The aim is to find the pressure at which the lattice parameter c of ZnPtO3 (Cmcm) reaches 7.136 Å, within 0.004 Å. Calculations with PBE in VASP answer this. The available runs cover the settings 0, 2, 4 and 6 GPa. No other setting can be run.

The first run, at 4 GPa, gives 7.106 Å.

The value obtained so far was too low. It is known that pressure usually shortens the lattice parameters. The next run therefore used 2 GPa, on the side this points to. It gave 7.134 Å. With this result, the target of 7.136 Å is met within the tolerance. The search is complete.